# Matching a target minimum direct gap in BaTiO3 (P6_3/mmc) through the strain along [0001] under uniaxial stress

To find the strain along [0001] under uniaxial stress at which the minimum direct gap of BaTiO3 (P6_3/mmc) comes to 2.25 eV (within 0.01 eV), I ran r2SCAN calculations in the unnamed plane-wave code. For the structures themselves, a prior relaxation with PBE was used. The available runs are at -2, -1, 0, +1 and +2 %, and computing at any other setting was not possible.

I began at 0 % and got 2.19 eV.
The result falls short, but one point can't tell which way to move. At -1 %, the second run gives 2.16 eV.
Based on a straight line through the previous two runs, about +2.0 % should do it. Running at +2 %, the nearest option, gives 2.25 eV.
That is within tolerance of the target, so the search stops here.